The aim is a crystal with a maximum gap near the Fermi level of 1.4 eV, within 0.1 eV, chosen from 12 vanadium-doped crystals. Candidates are calculated one by one with r2SCAN+rVV10 in the unnamed plane-wave code.

Here is the distance to the site's neighbours of each candidate, as found in earlier calculations.

| candidate | crystal structure | defect | mean distance to neighbours (Å) |
|---|---|---|---|
| W4Te3Se5 | Pm | V-doped, cell of 24 atoms | 2.55 |
| Ti2GaPt2Sb | I-42d | V-doped, cell of 24 atoms | 2.86 |
| SrTiO3 | I4/mcm | V-doped, cell of 40 atoms | 2.70 |
| ZrTiO4 | P2/c | V-doped, cell of 36 atoms | 1.96 |
| ZrSiO4 | I4_1/amd | V-doped, cell of 48 atoms | 1.75 |
| W2TeSe3 | Imm2 | V-doped, cell of 24 atoms | 2.50 |
| Cu2SiS3 | Cc | V-doped, cell of 36 atoms | 2.26 |
| MoS2 | P6_3/mmc | V-doped, cell of 24 atoms | 2.35 |
| Ta2O5 | Cmmm | V-doped, cell of 28 atoms | 1.92 |
| ZnAg2SnS4 | I-42m | V-doped, cell of 32 atoms | 2.23 |
| BaZrO3 | I4/mcm | V-doped, cell of 40 atoms | 1.99 |
| Ag2WSe4 | – | V-doped, sheet, cell of 28 atoms | 2.32 |

For vanadium-doped crystals, I know from earlier results that the maximum gap near the Fermi level mostly falls as the distance to the site's neighbours rises. Where I need a smaller maximum gap near the Fermi level, I pick a candidate whose distance to the site's neighbours is larger.

For V-doped W2TeSe3, the first candidate, I find 0.8 eV.

Since the value lies below the target, I choose a crystal with a smaller distance to the site's neighbours. This is V-doped Cu2SiS3 (2.26 Å), which gives 0.8 eV.

The result is too low. The next candidate should have a smaller distance to the site's neighbours, so I take V-doped BaZrO3, with 1.99 Å, and obtain 1.4 eV.

That meets the target 1.4 eV within the tolerance, so the search ends with this crystal.